This section describes a search over 9 crystals of space group C2. The target is a transverse speed of sound of 1.9 km/s, with a tolerance of 0.1 km/s, and each transverse speed of sound is computed with SevenNet-l3i5 in SevenNet 0.13.0, one candidate at a time. From earlier calculations, the mean nearest-neighbour distance of each candidate is already known. The values are listed below.

```
candidate    mean nearest-neighbour distance (Å)
LaYTa2O8                                  1.9895
Ga3In2As5                                 2.5325
Ga3In2Sb5                                 2.7245
Cd2Si2SbAs3                               2.4891
Ga3In2N5                                  2.0167
NaLiTaNbO6                                2.0205
VSn3Se2S6                                 2.4999
Ga3In2P5                                  2.4253
SiC3O8                                    1.3923
```

In crystals of space group C2, as earlier results show, the transverse speed of sound mostly decreases as the mean nearest-neighbour distance becomes larger. This served as our guide in the search. For LaYTa2O8, the first candidate, the calculated transverse speed of sound is 2.8 km/s. Since the value is too high, the next choice is Cd2Si2SbAs3, with a larger mean nearest-neighbour distance of 2.4891 Å. Its result is 1.9 km/s. This crystal therefore meets the requirement, which completes the search after two runs.